The problem is to find the strain along [100] under uniaxial stress at which the volume per atom of ZrGe2 (Cmcm) reaches 17.820 Å³, within 0.010 Å³. Calculations with PBEsol in GPAW are used to answer it. The search is restricted to the settings at which runs can be performed, namely 0, +1.2, +2.4 and +3.6 %.

At +3.6 %, the initial run gives 17.995 Å³.

We know from physics that stretching a crystal usually gives it more volume. With the present value too high, the appropriate next setting is +2.4 %, and the calculation there gives 17.906 Å³.

Drawing a straight line through the two most recent points, we expect the target at roughly +1.2 %. The closest setting we can use is +1.2 %. It gives 17.815 Å³.

This value is close enough to 17.820 Å³, and the search is complete after three runs.